For LiGa2Pd (Heusler), the pressure required for a maximum zone-centre phonon frequency without LO shift of 400 cm⁻¹ within 4 cm⁻¹ is located by successive LDA runs in GPAW. Calculations are available only at the following settings: 0, 5, 10 and 15 GPa.

The search starts at 0 GPa, giving 365 cm⁻¹.

An extreme setting was tried first. Its result was too low, which leaves only the settings on one side of it. Of these, 5 GPa is run next and gives 388 cm⁻¹.

Since the previous step was too small, the next setting is 15 GPa, with 427 cm⁻¹.

The linear estimate is 8.1 GPa. The nearest setting, 10 GPa, is calculated next and gives 409 cm⁻¹.

Neither 5 GPa nor 10 GPa, two neighbouring settings whose results enclose the target of 400 cm⁻¹, comes within the tolerance. 10 GPa is closest, with 409 cm⁻¹. By linear interpolation, the target would be reached at about 7.9 GPa.